## Biaxial strain in the (100) plane needed for a given minimum direct gap in ScPb2SbO6 (P4/mmm)

Which biaxial strain in the (100) plane gives ScPb2SbO6 (P4/mmm) a minimum direct gap of 2.15 eV, within 0.01 eV? Runs with PBE in SIESTA settle it. The structures used here are r2SCAN relaxations. Calculations can be done at 0, +1.2, +2.4 and +3.6 % and at no other setting.

A run at +2.4 % yields 2.06 eV. The value is below the target. With one run the direction is unknown, so a second run follows at +3.6 %. It gives 1.96 eV. By a straight line through the last two points, the target lies at about +1.3 %. +1.2 % is the nearest setting and gives 2.15 eV. This meets the target of 2.15 eV within the tolerance, and the search ends after three runs.